GPAW calculations with GLLB-SC guide the search. The target is a band gap of 8.095 eV for LiGeBO4 (I-4), within 0.010 eV. We vary the pressure. The crystal structures come from an earlier relaxation with PBEsol. We can run the calculation only at 0, 1.5, 3 and 6 GPa.

The search starts at 1.5 GPa, with a result of 7.924 eV.

This is below the target. We do not yet know the direction, so a second run at 0 GPa follows. It yields 7.864 eV.

We draw a straight line through the last two results. It hits the target near 5.8 GPa. We run at 6 GPa, the closest setting, and get 8.094 eV.

The result is within the tolerance, so no further run is needed.